## Finding a target effective electron mass among crystals that contain mercury

There are 11 crystals that contain mercury to choose from, and the goal is an effective electron mass of 0.541 mₑ within 0.020 mₑ. Candidates are calculated in turn with mBJ in VASP. The crystal structures were relaxed with PBEsol beforehand, and these calculations use those geometries. Earlier calculations already provide the band gap of all candidates:

| candidate | structure | band gap (eV) |
|---|---|---|
| ZnHgSe2 | P3m1 | 1.02 |
| Mg3HgSe4 | P-43m | 2.38 |
| CdHg2S3 | Imm2 | 1.25 |
| TiHgO3 | R-3c | 2.71 |
| MgHgAs2O7 | C2 | 3.34 |
| ZnHgPI | Pmm2 | 2.05 |
| Hf2ZnHgO6 | R32 | 3.44 |
| ZnHgS2 | P3m1 | 1.69 |
| MgHgSe2 | P3m1 | 1.19 |
| Cd2HgTe2Se | P3m1 | 0.76 |
| Mg2CdHgTe4 | Cm | 1.78 |

The choice follows a trend seen in earlier results for crystals that contain mercury: those with a larger band gap mostly have a larger effective electron mass as well. First up is MgHgSe2. Its effective electron mass comes out at 0.138 mₑ. The last result lies below the target. Going to a larger band gap, the choice is MgHgAs2O7 with 3.34 eV, giving 0.434 mₑ. Too low. The next candidate is Hf2ZnHgO6, whose band gap is larger at 3.44 eV, and it gives 0.528 mₑ. This is close enough to 0.541 mₑ, and the search ends here after three runs.